Which of 11 crystals of three elements has a longitudinal speed of sound of 6.4 km/s, within 0.1 km/s? We answer this one candidate at a time. Each calculation uses PET-OMat-S in UPET.

The following table shows the mean atomic mass for each candidate. These values are known in advance.

```
candidate  structure  mean atomic mass (u)
CoSnO3           R3c                  45.1
Ga2PbH2        P-3m1                  69.7
CrPtTe2        P-3m1                 125.6
NbAlC2          R-3m                  36.0
CaZnSn2       P4/mmm                  85.7
Al2NiRu      Heusler                  53.4
Al5Sb4P         Imm2                  65.3
CoRhRu2        P-6m2                  91.0
AlNi2Cu2        R-3m                  54.3
Be4CdSe5       I-4m2                  54.3
TaFeO4          Cmcm                  50.1
```

Earlier results for crystals of three elements show a pattern. Those with a higher mean atomic mass mostly have a lower longitudinal speed of sound. This guides the choice.

CaZnSn2 is calculated first. Its longitudinal speed of sound is 3.4 km/s. The result lies below the target. So we move to a lower mean atomic mass. NbAlC2, with 36.0 u, gives 8.5 km/s. Too high. The next candidate needs a higher mean atomic mass. We take Ga2PbH2, at 69.7 u. The result is 2.7 km/s. A straight line through the last two results puts the target at a mean atomic mass of about 48.2 u. Among those left, TaFeO4 comes nearest, at 50.1 u. It gives 4.8 km/s. Too low. The next candidate needs a lower mean atomic mass. We take CoSnO3, at 45.1 u. The result is 6.4 km/s. This crystal meets the target of 6.4 km/s. The search stops here.